Which of 10 crystals that contain sodium has an effective hole mass of 1.30 mₑ, within 0.06 mₑ? The effective hole mass is calculated with PBE in GPAW, one candidate at a time. The table gives the minimum direct gap of every candidate from earlier calculations.

| candidate | minimum direct gap (eV) |
|---|---|
| Na2Sn2O3 (R-3m) | 1.54 |
| NaLaZr2O6 (I-42m) | 3.74 |
| Na2ZnS2 (Ibam) | 2.37 |
| NaBr (rock salt) | 4.08 |
| Na2HCl (P4/mbm) | 3.35 |
| Na2MoSnO6 (R-3) | 2.39 |
| Na2Bi2Te3Se (Imm2) | 0.47 |
| K4NaCl5 (C2/m) | 5.01 |
| Na3AuBr4 (I4/mmm) | 2.00 |
| Na2AuBr2Cl (P3m1) | 1.25 |

The choice is guided by earlier results for crystals that contain sodium: a larger minimum direct gap usually comes with a larger effective hole mass. The first candidate is Na2Bi2Te3Se, with an effective hole mass of 0.28 mₑ. The value lies below the target, so Na2ZnS2 is chosen for its larger minimum direct gap, 2.37 eV. It yields 0.74 mₑ. Following a linear estimate, the target should lie at a minimum direct gap of about 4.68 eV. No remaining crystal is closer to this than K4NaCl5, at 5.01 eV. Its result is 1.76 mₑ. Drawing a straight line through the two most recent results points to a minimum direct gap of roughly 3.82 eV. Among the candidates left, NaLaZr2O6 lies closest, at 3.74 eV, and its calculation returned 1.28 mₑ. This is within the tolerance, and the search stops at this crystal after four runs.